## Finding a crystal with a given longitudinal speed of sound among crystals that contain indium

Which of 10 crystals that contain indium has a longitudinal speed of sound of 2.4 km/s, within 0.2 km/s? To answer this, the longitudinal speed of sound of one candidate after another is calculated with MACE-MPA-0 in MACE. The mean atomic mass of each candidate is known beforehand and appears in the table below.

| candidate | mean atomic mass (u) |
|---|---|
| GaIn5AsN5 (Cm) | 65.73 |
| GaIn5As6 (Cm) | 91.11 |
| In2Au2SnSb (P-4m2) | 144.01 |
| Y3ScIn2N6 (Pmmm) | 52.11 |
| Mg2In2HgBi (Pm) | 114.64 |
| Na2AlInSi4O12 (C2) | 24.61 |
| In3AuSn (Cm) | 132.03 |
| Sc2InCuO4 (P-6m2) | 41.53 |
| InCuAg2 (P3m1) | 98.53 |
| AlInIr6 (P4/mmm) | 161.89 |

In earlier results for crystals that contain indium, candidates with a higher mean atomic mass have mostly had a lower longitudinal speed of sound. This is used here to narrow the choice. For GaIn5AsN5, the first candidate, the result is 4.9 km/s. As the result exceeds the target, we turn to a crystal with a higher mean atomic mass, namely In3AuSn (132.03 u), which yields 2.4 km/s. This crystal is therefore the one that was looked for, and the search ends here.